This run series determines the biaxial strain in the (0001) plane at which the band gap of YAlO3 (R-3c) reaches 4.700 eV, within 0.020 eV. Each run is a PBEsol calculation in VASP. Runs are possible only at the following settings: 0, +0.75, +1.5 and +2.25 %.

The search starts at 0 %. The result is 5.036 eV.

An extreme setting was used first. Its result is too high. This leaves the settings on one side only. The workflow selects +1.5 % from them and obtains 4.844 eV.

The linear estimate through the two latest points is +2.63 %. Rounded to an available setting, this is +2.25 %. The calculation there gives 4.690 eV.

This meets the tolerance. The workflow ends the search.